Picking, from crystals of three elements, a crystal with a chosen minimum direct gap

Suppose a minimum direct gap of 3.66 eV is required, within 0.10 eV. Which of 13 crystals of three elements provides it? We calculate candidates one at a time, using VASP 6.6.1 with TPSS. All geometries come from an earlier relaxation with PBE+D3(BJ). The mean atomic mass of each candidate is already known and listed below.

| candidate | mean atomic mass (u) |
|---|---|
| NaHS (P4/nmm) | 18.7 |
| WSeS (Cm) | 98.3 |
| W2SeS3 (P2_1/m) | 90.5 |
| SbSI (P2_1/m) | 93.6 |
| WMoS4 (C2/m) | 68.0 |
| ZrSeS (P3m1) | 67.4 |
| MoSeS (P6_3mc) | 69.0 |
| CdPTe3 (C2/m) | 105.2 |
| NaHS (P2_1/m) | 18.7 |
| WMoTe4 (P-6m2) | 131.7 |
| Mo2SeS3 (Imm2) | 61.2 |
| W3MoSe8 (Imm2) | 106.6 |
| Al2TeSe (R3m) | 65.1 |

For crystals of three elements, a higher mean atomic mass mostly goes with a smaller minimum direct gap, as earlier results show. We use this to choose.

1. Starting with Al2TeSe, the calculation gives a minimum direct gap of 1.67 eV.
2. As the value falls short of the target, the next candidate should have a lower mean atomic mass. This is NaHS (P2_1/m), at 18.7 u, which gives 3.64 eV.

So NaHS (P2_1/m) is the answer, with 3.64 eV, found after two runs.